The goal is a Debye temperature of 243.34 K, within 10.00 K. There are 12 crystals of space group P-4m2 to choose from, and each is calculated with PBEsol in VASP only when needed. For every candidate, the mean atomic mass is already available:

\begin{tabular}{lr}
\hline
candidate & mean atomic mass (u) \\
\hline
In4SbAsP2 & 89.74 \\
Al4As3P & 45.46 \\
Ga3InP4 & 55.99 \\
B2SbP & 43.59 \\
Ga3InN4 & 47.50 \\
Ga3InSb4 & 101.38 \\
Al2Ga2Sb3As & 79.20 \\
ZnCd2HgTe4 & 125.15 \\
Ge2SnPb & 117.79 \\
Ga3InAs4 & 77.96 \\
In4AsP3 & 78.39 \\
AlGa2InP4 & 50.64 \\
\hline
\end{tabular}

To pick the next candidate, we use a trend seen in earlier results for crystals of space group P-4m2: a higher mean atomic mass mostly comes with a lower Debye temperature.

First, In4AsP3 is calculated, giving 278.76 K.

Since the result is too high, we pick a crystal with a higher mean atomic mass, namely In4SbAsP2 (89.74 u), and get 242.43 K.

Here the search ends, since this is the crystal we wanted.